A step-by-step search among crystals of space group R3 for a target volume per atom

Our task is to find a crystal. It should have a volume per atom of 10.9 Å³, within 0.3 Å³. The candidates are 11 crystals of space group R3, and we calculate them one by one with PBEsol in VASP 6.6.1. Before starting, look at the mean atomic mass. The table gives it for all candidates.

\begin{tabular}{lr}
\hline
candidate & mean atomic mass (u) \\
\hline
Li2TaAsO6 & 37 \\
TaCr3Si4 & 56 \\
WMo & 140 \\
TiAl2GaO6 & 27 \\
Sc2Al5InO12 & 27 \\
V3MoO6 & 34 \\
Ag3SBr & 87 \\
Co3NiSi3Ge & 49 \\
Li2TaVS6 & 44 \\
CdCo2SnO6 & 44 \\
HfNiBi2O6 & 75 \\
\hline
\end{tabular}

Earlier results for crystals of space group R3 show a trend. Those with a higher mean atomic mass mostly have a larger volume per atom. We use this to guide our choice. The first candidate is WMo. Its volume per atom comes out as 15.8 Å³. This result is too high. So we pick a crystal with a lower mean atomic mass. We choose HfNiBi2O6, whose mean atomic mass is 75 u. It gives 13.0 Å³. The value lies above the target. The next candidate should have a lower mean atomic mass. TaCr3Si4 has 56 u, and it gives 12.8 Å³. The result is above what we want. We turn to Li2TaAsO6, which has a lower mean atomic mass of 37 u. Its calculation gives 9.6 Å³. This falls short of the target. Next we look for a higher mean atomic mass. We take Co3NiSi3Ge, whose mean atomic mass is 49 u. It yields 11.0 Å³. So this crystal matches the target of 10.9 Å³. We can stop the search now.